The aim is to locate the biaxial strain in the (001) plane for which InP (zinc blende) has a density of 4.797 g/cm³, accurate to 0.006 g/cm³, and UPET 0.3.1 calculations at the PET-OMat-S+D3(BJ) level serve this purpose. Calculations are available only at -1.5, -0.75, 0, +0.75 and +1.5 %, so the answer has to be drawn from these settings.

The first run, at 0 %, gives 4.735 g/cm³. The result so far was too low, and since stretching a crystal usually lowers its density, the next run used −1.5 %, which gave 4.799 g/cm³. The result is therefore close enough to the target, and the search concluded after two runs. Exactly 4.797 g/cm³ would, by interpolation between the runs, be attained near −1.453 %.